### Search over pressure for a target mean nearest-neighbour distance of Nb (bcc)

For Nb (bcc), the pressure is sought at which the mean nearest-neighbour distance equals 2.79 Å to within 0.01 Å. The runs were made in LAMMPS 22 Jul 2025 with EAM. Runs are possible at 0, 5, 10, 15 and 20 GPa and at no other settings.

A first run was made at 0 GPa, giving 2.86 Å. The result so far is too high. Given that pressure usually brings the atoms closer together, the appropriate next setting is 10 GPa, and the value obtained with it is 2.81 Å.

A linear estimate from the last two runs places the target near 14.0 GPa. The closest available setting is 15 GPa, where 2.79 Å was obtained. The tolerance is met, so the search is ended here.